For TiSiS2 (Pmm2), we need the strain along [100] under uniaxial stress at which its volume per atom comes to 16.49 Å³ within 0.01 Å³. We find it with PBE+D3(BJ) runs in VASP. The available settings are 0, +0.5, +1 and +1.5 %, and runs are limited to these.

The first run, at 0 %, gives 16.45 Å³. The value so far is too low. Since stretching a crystal usually gives it more volume, the next run uses +1 %, which gives 16.51 Å³. A straight line through the last two runs reaches the target at about +0.67 %. The nearest available setting is +0.5 %, which gives 16.48 Å³. The target of 16.49 Å³ is thus met within the tolerance after three runs.